# Searching crystals that contain magnesium for a crystal with a given density

One candidate at a time, PET-MAD-S 1.6+D3(BJ) calculations in UPET 0.3.1 give the density of 15 crystals that contain magnesium, until one reaches 3.5 g/cm³ within 0.1 g/cm³.

The mean atomic mass of each candidate is already known and is listed below.

| candidate | structure | mean atomic mass (u) |
|---|---|---|
| Ca3MgF8 | Immm | 25 |
| Mg3Cd3Te5S | P31m | 90 |
| MgCl2 | R-3m | 32 |
| Mg3ZnO4 | P4/mmm | 25 |
| MgZnCl4 | C2/m | 39 |
| Mg4ZnHgAs4 | P3m1 | 66 |
| MgHg2Te2S | Imm2 | 119 |
| MgBr2 | CdI2 type | 61 |
| Mg2ZnCdTe4 | P-4m2 | 92 |
| CaMg3F8 | Immm | 22 |
| MgCdHg2Te4 | Pmm2 | 131 |
| MgHgI4 | P2_1/m | 122 |
| MgCdTe2 | P-4m2 | 98 |
| MgZn3O4 | Amm2 | 36 |
| SrMg2Bi2 | P-3m1 | 111 |

Among crystals that contain magnesium, a higher mean atomic mass mostly goes with a higher density, according to earlier results. This guides the choice of candidates. First calculated is MgHgI4. Its density comes out as 5.1 g/cm³. Too high. The next candidate, MgBr2, has a lower mean atomic mass of 61 u and gives 3.9 g/cm³. A straight line through the last two results puts the target at a mean atomic mass of about 41 u. Of the remaining candidates, MgZnCl4 comes nearest, at 39 u, and gives 3.0 g/cm³. Result of the search: no match. Over three runs, the computed values together with the search rule have placed the expected mean atomic mass between 39 u and 61 u, and no untried candidate is in that range. The closest value obtained is 3.9 g/cm³ for MgBr2.